# Screening of films with (110) faces for a specified electron affinity

To find which of 17 films with (110) faces reaches an electron affinity of 3.79 eV to within 0.20 eV, candidates were calculated in turn using r2SCAN as implemented in VASP 6.6.1. The atomic positions and cell shapes had been optimized beforehand with LDA.

The table below lists the candidates together with their band gap, taken from earlier calculations.

| candidate | crystal structure | film | band gap (eV) |
|---|---|---|---|
| SnPb2TeSe2(110) | I4/mmm | 12.2 Å | 0.426 |
| PbSe(110) | rock salt | 19.2 Å | 0.329 |
| ZrHfO4(110) | I4_1/a | 3.5 Å | 4.178 |
| In5Bi2Sb3(110) | – | 11 Å, Bi at the surface | 0.720 |
| SiO2(110) | C222_1 | 4.3 Å | 6.400 |
| InSb(110) | zinc blende | 11.4 Å | 0.800 |
| AlSb(110) | zinc blende | 15.2 Å | 0.734 |
| BP(110) | – | 8 Å, P at the surface | 0.743 |
| Na2S(110) | antifluorite | 20.3 Å | 2.967 |
| Si2N2O(110) | – | 14 Å, N at the surface | 4.330 |
| TiO2(110) | P4_2/mnm | 12.9 Å | 2.471 |
| ScAlN2(110) | P4/mmm | 12.8 Å | 1.593 |
| B5As2P3(110) | – | 8 Å, As at the surface | 0.654 |
| Si6SbN5O3(110) | – | 14 Å, Sb at the surface | 0.839 |
| CsCl(110) | CsCl type | 8.4 Å | 5.238 |
| SrO(110) | rock salt | 9.0 Å | 2.061 |
| CsKO(110) | half-Heusler | 11.7 Å | 1.408 |

Earlier results for films with (110) faces show that those with a larger band gap mostly have a smaller electron affinity, and this trend guided the choice.

1. Starting with PbSe(110), the calculation gives an electron affinity of 4.10 eV.
2. Since the value exceeds the target, the next candidate is In5Bi2Sb3(110), whose band gap is larger at 0.720 eV. Its result is 3.60 eV.

This crystal is therefore the one that was sought, and the search ended there.